How to pick, from crystals of space group P2/m, a crystal with a given net spin moment per atom

In this example we have 11 crystals of space group P2/m and want to find one whose net spin moment per atom is 1.197 μB, within 0.060 μB. The net spin moment per atom is calculated for one candidate at a time, using PBEsol in GPAW.

The table below lists the density of states near the Fermi level of all candidates, taken from calculations done earlier.

| candidate | DOS within 0.2 eV of the Fermi level (states/eV per atom) |
|---|---|
| MnCrB8 | 0.23 |
| Co5Si3Ge2 | 0.58 |
| Mn2CoNi | 1.57 |
| CoRu | 1.40 |
| MnWB8 | 0.16 |
| Li2TiNiS4 | 0.50 |
| Co4PdPt2Rh | 1.10 |
| Fe5Co2Ni3 | 0.99 |
| FeCo2Pd | 0.88 |
| MnMoB8 | 0.16 |
| FeNiPt2 | 0.94 |

We can let earlier results guide the search. Among crystals of space group P2/m, those with a higher density of states near the Fermi level have mostly also shown a larger net spin moment per atom.

1. We begin with Co5Si3Ge2, whose net spin moment per atom comes out as 0.217 μB.
2. The result is too low. Following our rule, we turn to Co4PdPt2Rh, which has a higher density of states near the Fermi level of 1.10 states/eV per atom, and obtain 1.106 μB.
3. To bring the value up toward the target, we pick a crystal with a higher density of states near the Fermi level, namely CoRu with 1.40 states/eV per atom. It yields 0.216 μB.
4. For CoRu the rule of thumb fails, since the value moved away from the target. We keep in mind that the density of states near the Fermi level is not all that counts and continue. Since the result is too low, the next candidate should have a higher density of states near the Fermi level. Mn2CoNi, at 1.57 states/eV per atom, gives 1.228 μB.

This crystal therefore meets the target of 1.197 μB within the tolerance, and the search stops after four runs.